### Matching a target effective hole mass within crystals that contain aluminium

Using r2SCAN in the unnamed plane-wave code, we calculate the effective hole mass of 14 crystals that contain aluminium one by one until one comes within 0.05 mₑ of 1.11 mₑ.

The table below lists the band gap for each candidate, as found in earlier calculations.

| candidate | band gap (eV) |
|---|---|
| Al2GaInP4 (P-4m2) | 1.89 |
| MgAl2SnO6 (R32) | 2.29 |
| La2ScAlO6 (R3) | 4.42 |
| ScAlO3 (P4/mbm) | 2.62 |
| Al7As6P (R3m) | 1.76 |
| Al5AsP4 (Imm2) | 1.77 |
| AlGaBN3 (P3m1) | 3.40 |
| Al3Ga3AsP5 (P3m1) | 1.61 |
| AlGaIn2Se3S3 (P1) | 0.75 |
| ScAl2InO6 (P-3m1) | 3.65 |
| Sc2AlGaN4 (Cm) | 1.41 |
| Al5InAs6 (P31m) | 1.92 |
| AlB3As2P2 (Fmm2) | 0.89 |
| Li2ScAlO4 (P-3m1) | 4.14 |

To choose among the candidates, we lean on earlier results for crystals that contain aluminium. In those, a larger band gap mostly came with a larger effective hole mass.

The first candidate, Al5AsP4, gives 0.45 mₑ. The result is below the target, so we move to a larger band gap and try AlGaBN3, at 3.40 eV. It gives 0.57 mₑ. Since that falls short, we go for a larger band gap. Li2ScAlO4, with a band gap of 4.14 eV, gives 1.11 mₑ. This is close enough to the target of 1.11 mₑ, so the search ends with this crystal after three runs.